To establish the shear strain between [001] and [110] that gives AlCoCuRu (P4mm) a mean nearest-neighbour distance of 2.4353 Å, within 0.0030 Å, a series of r2SCAN calculations is run in the unnamed code. Calculations are available only at 0, +1.5, +3 and +4.5 %.

The first run, at +3 %, gives 2.4519 Å.

The value is too high, and one run alone does not indicate the direction of change. A second run at +4.5 % is therefore made, giving 2.4343 Å.

This lies within the tolerance, and no further runs are required.